The band gap of 15 crystals that contain gallium is calculated one by one with PBE+D3 in Quantum ESPRESSO until one comes to 1.354 eV within 0.100 eV. The geometries were relaxed with PBE prior to these calculations. The mean atomic mass is already known for each candidate:

| candidate | structure | mean atomic mass (u) |
|---|---|---|
| GaIn2N3 | Cmc2_1 | 57 |
| AlGaBiP | P1 | 84 |
| GaIn2Sb2P | Imm2 | 96 |
| GaInAs2 | P3m1 | 84 |
| Al2GaInN4 | Pm | 37 |
| GaIn5P6 | P3m1 | 69 |
| Ga2PCl | Pmn2_1 | 51 |
| GaAlN2 | P-4m2 | 31 |
| GaN | wurtzite | 42 |
| Ga3InSb4 | R3m | 101 |
| Zn2GaIn3O8 | R-3m | 48 |
| Ga5Sb4P | R3m | 87 |
| Al5GaAs5P | Pm | 51 |
| LuAl2GaO6 | R3 | 39 |
| Al2GaInO6 | R3 | 33 |

Among crystals that contain gallium, a higher mean atomic mass has mostly gone with a smaller band gap in earlier results. The choice of the next candidate relies on this, within crystals that contain gallium only. The first candidate is GaAlN2, with a band gap of 2.655 eV. This is too high, so a crystal with a higher mean atomic mass is next: GaIn2N3, with 57 u. It gives 0.201 eV. The next candidate, Al2GaInO6, has a lower mean atomic mass of 33 u and gives 2.978 eV. A linear estimate through the last two points gives a mean atomic mass of about 47 u, so Zn2GaIn3O8, at 48 u, is next. It yields 1.298 eV. The value lies within the tolerance, so this crystal is the answer to the search.